Calculations with r2SCAN in the unnamed code are used to find the biaxial strain in the (10-10) plane at which the volume per atom of PtRu9 (P-6m2) matches 13.60 Å³, with a tolerance of 0.01 Å³. Runs were possible at -1.5, -1, -0.5 and 0 % only, and the discussion below is confined to these settings.

The search begins at 0 %, where the result is 13.68 Å³. At -1 %, the calculation gives 13.51 Å³. This setting was selected because the preceding value was too high and because stretching a crystal usually gives it more volume. A straight line through the last two results reaches the target at about -0.47 %. The nearest available setting is -0.5 %, which gives 13.60 Å³. As this value is within the tolerance of the target, the search is concluded, having required three runs in total.

In summary, the complete sequence of runs is set out in the following table.

| strain (%) | volume per atom (Å³) |
|---|---|
| 0 | 13.68 |
| -1 | 13.51 |
| -0.5 | 13.60 |